Here is how I searched the 12 crystals that contain lanthanum for one with a formation energy of -3.77 eV/atom, to within 0.20 eV/atom. Each formation energy was calculated separately with vdW-DF-cx in SIESTA 5.4.2.

Earlier calculations give the mean nearest-neighbour distance for every candidate, and I have collected these in the following table.

| candidate | mean nearest-neighbour distance (Å) |
|---|---|
| La2ScTa (Pmm2) | 3.21 |
| La2ScNb (Pmm2) | 3.23 |
| LaIrGe (I4_1md) | 2.69 |
| LiLaSO (P4/nmm) | 2.41 |
| RbLaMgMoO6 (F-43m) | 2.11 |
| NaLaZr2O6 (Amm2) | 2.16 |
| NaLaPb2O6 (Amm2) | 2.24 |
| Ba2LaRuO6 (P-1) | 2.16 |
| LaYAl2O6 (R32) | 1.99 |
| LaY3I4O4 (I4mm) | 2.62 |
| LaYI2O2 (Imma) | 2.64 |
| KLaIrO4 (I4mm) | 2.12 |

Since earlier results for crystals that contain lanthanum show that a larger mean nearest-neighbour distance mostly comes with a higher formation energy, I let this guide the choice.

For KLaIrO4, the first one I calculated, the result was -2.08 eV/atom.

Since the result was above the target, I moved to LaYAl2O6, with a smaller mean nearest-neighbour distance of 1.99 Å, and got -3.66 eV/atom.

That makes this crystal the one being looked for, and the search stops here.